The aim here is to find the biaxial strain in the (001) plane at which the minimum direct gap of SiGe2SnO8 (C2/m) reaches 2.86 eV, to within 0.02 eV. This was done with calculations using r2SCAN in VASP 6.6.1. It should be said that runs could only be carried out at -1, -0.5, 0, +0.5 and +1 %, and no intermediate settings were considered.

Starting at 0 % gives a value of 2.69 eV. This is too low. One result is not enough to tell which way to move, so a second run was done at +0.5 %, and it gives 2.60 eV. The last two runs, joined by a straight line, point to about -0.94 %. At -1 %, the closest setting to that, the value is 2.87 eV. As this falls within the tolerance, no further runs were needed.